**Finding a crystal with the wanted minimum direct gap among crystals that contain tin**

Among 13 crystals that contain tin, we want one whose minimum direct gap comes to 3.46 eV, within 0.10 eV. Calculations run one candidate at a time with HSE06@PBE in GPAW. We took structures that had already been relaxed with r2SCAN. The table below lists the mean atomic mass of each candidate, which is already known.

```
candidate             mean atomic mass (u)
HfSnS3O (Cm)                          68.2
SnO2 (I4/mmm)                         50.2
Si2GeSnO8 (Pmmm)                      31.3
SiSn (C2/m)                           73.4
SiSn3O8 (C2/m)                        42.7
Ba4CaSn5O15 (P4/mmm)                  56.9
KSn2I5 (I4/mcm)                      113.9
Ge2SnO6 (C2/c)                        40.0
K2SnCl6 (P4/mnc)                      45.5
Ba4SrSn5O15 (P4/mmm)                  58.8
HfSnPb2O6 (Pmm2)                      80.8
ZrSnSe2S2 (P-4)                       72.0
SnSO3 (P2_1/m)                        39.8
```

Earlier results for crystals that contain tin show that those with a higher mean atomic mass mostly have a smaller minimum direct gap, which helps choose where to look next. First up is Si2GeSnO8, with a minimum direct gap of 4.36 eV. The result is too high, so the next mean atomic mass should be higher. SnO2 has 50.2 u. It gives 3.61 eV. A straight line through the last two results puts the target at a mean atomic mass of about 54.0 u. Of the candidates left, Ba4CaSn5O15 comes nearest (56.9 u), and it gives 3.22 eV. The search stops here without a match. Going by the results so far and the rule that guided the search, the crystal we are after should have a mean atomic mass between 50.2 u and 56.9 u, but none of the candidates not yet tried falls in that range. The closest result came from SnO2, at 3.61 eV. This took three runs in total.